## Volume per atom of ZnTe (P6_422) as a function of biaxial strain in the (0001) plane

The question addressed is at which biaxial strain in the (0001) plane the volume per atom of ZnTe (P6_422) comes to 24.92 Å³, within 0.03 Å³. It is answered with LDA calculations in CP2K. Runs are possible only at the following settings: 0, +0.75, +1.5 and +2.25 %.

The search is started at 0 %, where 24.69 Å³ is obtained.
The value obtained so far is too low. Since stretching a crystal usually gives it more volume, +1.5 % was run next, and 25.11 Å³ was obtained.
A straight-line estimate through the last two points gives about +0.82 %. The nearest available setting is +0.75 %, and it yields 24.90 Å³.
With this, 24.92 Å³ is reached within the tolerance, and no further setting is tried.

The runs are summarized in the following table in order of execution.

```
strain (%),volume per atom (Å³)
0,24.69
1.5,25.11
0.75,24.90
```